At what biaxial strain in the (001) plane does the in-plane stress of YVAs2 (P4/mmm) reach −3.528 GPa, to within 0.600 GPa? This is answered with a series of MACE-MPA-0 calculations in MACE. Calculations can be carried out only at -3, -1.5, +1.5 and +3 %, so any answer is restricted to these settings.

The first run, at −3 %, gives −7.238 GPa. Because more stretching needs more tensile stress and the current value is too low, the workflow selects +1.5 % as the next setting. It returns 2.639 GPa. A linear estimate from the last two results puts the target at roughly −1.3 %, so the next run is at −1.5 %. It gives −3.256 GPa. As this falls within the tolerance, the search is complete after three runs.